The question is at which strain along the line at right angles to a shortest lattice vector under uniaxial stress the band gap of SnO2 (single layer) reaches 4.315 eV, within 0.010 eV. This is answered by calculations with HSE06 in VASP. Structural relaxation was done separately with PBEsol, and the relaxed structures were used as input. Only a fixed set of settings can be used for the runs, namely -1, 0, +1 and +2 %.

At +1 %, a value of 4.387 eV is obtained. As the result is too high and the direction is not yet clear from one point, +2 % was tried as well. This gives 4.311 eV. This falls within the tolerance, so the search is complete after two runs. Interpolating between the runs, a value of exactly 4.315 eV is estimated at about +1.95 %.